Goal for BaTiO3 (cubic perovskite): find the shear strain between [001] and [110] that gives a band gap of 2.138 eV, to within 0.008 eV. Runs are done in VASP 6.6.1 at the r2SCAN level. The available settings are 0, +1.8, +3.6 and +5.4 %, and no others can be run.

Run 1, at +3.6 %, yields 2.078 eV. The value is below the target. To learn the direction, +5.4 % is tried next and gives 2.017 eV. A straight line through the last two runs reaches the target at about +1.8 %. The nearest available setting is +1.8 %, which gives 2.134 eV. This meets the target of 2.138 eV. Search ends.